For BaSrZr2O6 (Fm-3m), the aim is a density of 5.85 g/cm³, within 0.01 g/cm³. The question is what biaxial strain in the (111) plane gets there, and PBEsol calculations in VASP answer it. The search is confined to -0.8, 0, +0.8 and +1.6 %, as these are the only settings at which runs can be made.

The first run, at +0.8 %, gives 5.74 g/cm³.

It is well established that stretching a crystal usually lowers its density. Given that the current value is too low, 0 % is the natural next choice, and it yields 5.79 g/cm³.

Going by a straight line through the last two runs, the target should be near −0.96 %. The nearest setting, −0.8 %, produces 5.85 g/cm³.

That meets the target within the tolerance, so no further runs are needed.